### Search for the biaxial strain in the (0001) plane at which AlCuO2 (R-3m) reaches a target density

Sought: the biaxial strain in the (0001) plane at which AlCuO2 (R-3m) has a density of 5.17 g/cm³, within 0.02 g/cm³. Calculated with PBE in VASP. The available settings are limited to -2.4, -1.2, 0, +1.2 and +2.4 %.

A first run at 0 % yields 4.96 g/cm³.

So far the result is too low, and because stretching a crystal usually lowers its density, the search moves to -2.4 %: 5.17 g/cm³. This meets the target within the tolerance. The search ends after two runs.